We require the pressure that brings the density of Ni2SeO (P4/mmm) to 7.309 g/cm³ (tolerance 0.020 g/cm³). Runs were made with Quantum ESPRESSO at the PBEsol level. Runs are limited to 0, 2.5, 5 and 7.5 GPa, and no intermediate settings are available.

Starting at 2.5 GPa, the value obtained is 7.427 g/cm³.

With the current result too high, the search moves to 0 GPa, because pressure raises the density. The new value is 7.314 g/cm³.

The result is within tolerance of the target of 7.309 g/cm³, and the search closes here.